For Ni5Au2 (C2/m), the aim was to find the biaxial strain in the (001) plane at which the volume per atom reaches 12.525 Å³, to within 0.010 Å³. The calculations were made with EAM in LAMMPS 22 Jul 2025. As it stands, we can compute results at -3, -2, -1 and 0 % and at no other settings.

The calculation at 0 %, the first of the series, gave 12.618 Å³. It is known that stretching a crystal usually gives it more volume. As the value was too high, the next run used −2 %, and the result was 12.452 Å³. Drawing a straight line through the last two results, one arrives at about −1.1 %. The closest setting available is −1 %, and it gave 12.531 Å³. As this is within the tolerance, no further runs were needed. The search took three runs in total.

I have collected all of these runs in the following table, in chronological order.

```
strain (%)  volume per atom (Å³)
0                         12.618
−2                        12.452
−1                        12.531
```